**Adjusting the share of F replaced by O until Ag2F (CdI2 type) has the required density**

Which share of F replaced by O puts the density of Ag2F (CdI2 type) at 9.011 g/cm³, within 0.010 g/cm³? Calculations with r2SCAN in VASP settle it. Runs are only available at 0, 25, 50, 75 and 100 %.

The first run, at 50 %, gives 8.873 g/cm³. That falls short, and the direction isn't clear from one run. At 75 % I get 8.943 g/cm³.

Drawing a straight line through the last two results gives about 99 %. At 100 %, the closest setting, the result is 9.007 g/cm³. That is within the tolerance, so the search stops here.